This part looks for a crystal among 9 crystals with the Heusler structure whose minimum direct gap is 2.08 eV, with a tolerance of 0.08 eV. Candidates are calculated one after the other with HSE06, using VASP. A separate method, r2SCAN, was used to relax the crystal structures before these calculations were made.

The table below lists the known mean atomic mass for each of the candidates.

<table>
<tr><th>candidate</th><th>mean atomic mass (u)</th></tr>
<tr><td>Ba2AgSb</td><td>126.07</td></tr>
<tr><td>NaLi2As</td><td>27.95</td></tr>
<tr><td>Sr2AuSb</td><td>123.49</td></tr>
<tr><td>NaLi2P</td><td>16.96</td></tr>
<tr><td>Ba2AuSb</td><td>148.35</td></tr>
<tr><td>Ca2AuSb</td><td>99.72</td></tr>
<tr><td>NaLi2Sb</td><td>39.66</td></tr>
<tr><td>CsNa2Bi</td><td>96.97</td></tr>
<tr><td>TaAlFe2</td><td>79.91</td></tr>
</table>

For crystals with the Heusler structure, previous calculations suggest that a higher mean atomic mass usually goes together with a smaller value of the minimum direct gap. The search made use of this trend.

For the first candidate, CsNa2Bi, the calculated minimum direct gap is 0.54 eV. The result lies below the target, so NaLi2As is tried next, as its mean atomic mass is lower (27.95 u). It gives 2.48 eV. The last two results give a straight line. The target lies at a mean atomic mass of about 42.18 u. Of the candidates left, NaLi2Sb is closest (39.66 u). It gives 2.42 eV. The value is too high. The next choice is therefore TaAlFe2, which has a higher mean atomic mass of 79.91 u, and its result is 1.81 eV. At this point the search has to end. The results so far, read together with the rule we followed, point to a mean atomic mass somewhere between 39.66 u and 79.91 u, but there is no candidate left to try in that interval. Of the four runs, the one for TaAlFe2 came nearest, giving 1.81 eV.